For TaMoSe2S2 (P-6m2), we look for the biaxial strain in the (0001) plane that brings the density of states near the Fermi level to 0.53 states/eV per atom, within 0.01 states/eV per atom. Each run uses PBE+D3(BJ) in GPAW. The settings we can actually compute are -3, -2, -1 and 0 %, and that is the full list.

The first run, at -3 %, gives 0.60 states/eV per atom. Starting at an end of the range, we get a value that is too high. That leaves one direction to search in. -1 % comes next and gives 0.48 states/eV per atom.

A straight line through the last two runs hits the target at about -1.8 %. The nearest setting we can use is -2 %, and it gives 0.53 states/eV per atom. This one lands close enough to 0.53 states/eV per atom, inside the tolerance, and the search ends.